# Screening crystals that contain yttrium for a chosen minimum direct gap

The target is a minimum direct gap of 1.6 eV, within 0.1 eV. The candidates are 12 crystals that contain yttrium. Each run uses PBE in VASP on one candidate.

The following table gives the mean nearest-neighbour distance of each candidate. The values come from earlier calculations.

| candidate | structure | mean nearest-neighbour distance (Å) |
|---|---|---|
| YTaSi2O8 | I-4m2 | 1.7320 |
| YAlO3 | P6_3/mmc | 1.9463 |
| LuYSc2O6 | P4/mmm | 2.1650 |
| YAl2Ga4InN8 | Cm | 1.9682 |
| YBiTeO2 | I4mm | 2.5150 |
| YCrO3 | R3c | 2.0318 |
| Y2AlGaN4 | Pmm2 | 2.0427 |
| YBiO4 | I4_1/amd | 2.0709 |
| Y3Sc2GaN6 | P3m1 | 2.3212 |
| YAlGa2N4 | P-42m | 1.9897 |
| Y2InN3 | I4/mmm | 2.3837 |
| Y2Te2Se | P-6m2 | 2.9539 |

Within crystals that contain yttrium, the minimum direct gap is mostly smaller where the mean nearest-neighbour distance is larger. This rule from earlier results directs the search.

The search starts with YBiO4. The result is 0.8 eV. This is below the target. The next crystal is YTaSi2O8, whose mean nearest-neighbour distance of 1.7320 Å is smaller. It gives 3.5 eV. The straight line through the last two results points to a mean nearest-neighbour distance of about 1.9705 Å. The next candidate is YAl2Ga4InN8, at 1.9682 Å. Its value is 1.8 eV. A linear estimate from the last two results gives a mean nearest-neighbour distance of about 1.9960 Å. The closest remaining candidate is YAlGa2N4, with 1.9897 Å. Its result is 2.0 eV. Contrary to the rule of thumb, YAlGa2N4 moved the result away from the target. Other factors besides the mean nearest-neighbour distance play a part. The search goes on from here. Since the value is too high, the search turns to a larger mean nearest-neighbour distance, choosing Y2AlGaN4 (2.0427 Å). It gives 1.3 eV. The result is too low. So the search turns to a smaller mean nearest-neighbour distance. The choice is YCrO3, at 2.0318 Å. Its result is 1.6 eV. The tolerance is met. The search ends after six runs.